Here the question is at which pressure the mean nearest-neighbour distance of CdSe (wurtzite) comes to 2.526 Å (within 0.005 Å). Calculations with Stillinger-Weber in LAMMPS provide the answer. Runs are available at 0, 2, 4, 6 and 8 GPa and at no other settings.

At 0 GPa, the starting point, the result is 2.620 Å.

The value so far is too high. Since pressure usually brings the atoms closer together, the next run moved to 4 GPa, which gave 2.561 Å.

A straight line through the last two runs reaches the target at about 6.4 GPa. The nearest available setting is 6 GPa, which gives 2.536 Å.

The last step went the right way but not far enough, so we continued to 8 GPa. This gives 2.513 Å.

Between 6 GPa and 8 GPa, two neighbouring settings, the result passes through 2.526 Å, yet neither run is within the tolerance. We therefore report 6 GPa as the closest, at 2.536 Å, and note that linear interpolation gives about 6.9 GPa.

The following table brings together each of these runs in the order they were made.

```
pressure (GPa)  mean nearest-neighbour distance (Å)
0                                             2.620
4                                             2.561
6                                             2.536
8                                             2.513
```